The lattice parameter c of InCu3O2 (R-3m) depends on the pressure. The setting at which it reaches 9.645 Å, within 0.005 Å, is located here by calculations with PBEsol in the unnamed code. The available settings are restricted to 0, 2.5, 5, 7.5 and 10 GPa, and no intermediate values can be computed.

At 0 GPa, the starting point, the result is 9.730 Å. The value obtained so far is too high. Since pressure usually shortens the lattice parameters, the next run is made at 5 GPa, which gives 9.661 Å. Since the last result approached the target without reaching it, the setting is moved further on, to 7.5 GPa, yielding 9.643 Å. The result is thus close enough to the target, and the search is complete after three runs. If one interpolates between the runs, the setting for exactly 9.645 Å is about 7.22 GPa.